Goal: find the strain along [1-100] under uniaxial stress at which the density of NaLuS2 (R-3m) is 5.04 g/cm³, give or take 0.01 g/cm³. The calculations are done with r2SCAN in VASP 6.6.1. Runs can only be done at the following settings: 0, +1.5, +3 and +4.5 %.

The first result, at +1.5 %, is 5.00 g/cm³. Running 0 % next gives 5.04 g/cm³. The choice of side comes from the fact that stretching a crystal usually lowers its density, and the value before it was too low. With 5.04 g/cm³ at 0 %, we are within range of 5.04 g/cm³. The search needed two runs.